For InP (zinc blende), we look for the thickness of a film with (110) faces that gives a minimum direct gap of 0.992 eV (within 0.050 eV). Calculations with PBE in the unnamed code will tell us. Our choice is limited to 4.2, 8.4, 12.6 and 16.9 Å. Any other setting is outside what we can compute.

We begin with a run at 8.4 Å. It returns 1.217 eV.

The result lies above the target. One run gives no direction, so we test 12.6 Å. That gives 1.001 eV.

This is close enough to the target of 0.992 eV. We stop here.